This search aims to identify, among 14 crystals of four elements, one whose effective electron mass equals 0.13 mₑ within 0.03 mₑ. The effective electron mass of each candidate is computed individually with PBE in SIESTA. Prior to these calculations, the structures had been relaxed with PBEsol.

Earlier calculations provide the minimum direct gap for every candidate. These values are given in the following table.

| candidate | structure | minimum direct gap (eV) |
|---|---|---|
| ZrAl2PbO6 | P4/mmm | 2.64 |
| LaYSc2O6 | R32 | 3.98 |
| NaScZn4N4 | P2/m | 1.00 |
| RbTiCuN2 | P-4m2 | 1.26 |
| MgZnCdO3 | P3m1 | 1.19 |
| RbAlH8N4 | P4/n | 3.40 |
| MgZn2CdS4 | P3m1 | 2.11 |
| MgSc4ZnO8 | F-43m | 3.69 |
| KHf2BiO6 | I-42m | 2.42 |
| Zn2CdHgS4 | Cm | 1.14 |
| ScInSi2O7 | C2 | 3.65 |
| Y2AlInN4 | R3m | 1.35 |
| Sc2GaBN4 | Pm | 1.85 |
| ZrSi2GeO8 | P3m1 | 4.09 |

Earlier results for crystals of four elements show that those with a larger minimum direct gap mostly have a larger effective electron mass. This guides the choice of candidates.

The search starts with MgZnCdO3, for which the calculation gives 0.20 mₑ. This is above the target, so a crystal with a smaller minimum direct gap is taken next. The choice is NaScZn4N4, whose minimum direct gap is 1.00 eV, and it gives 0.15 mₑ. The crystal thus meets the target of 0.13 mₑ, and the search concludes.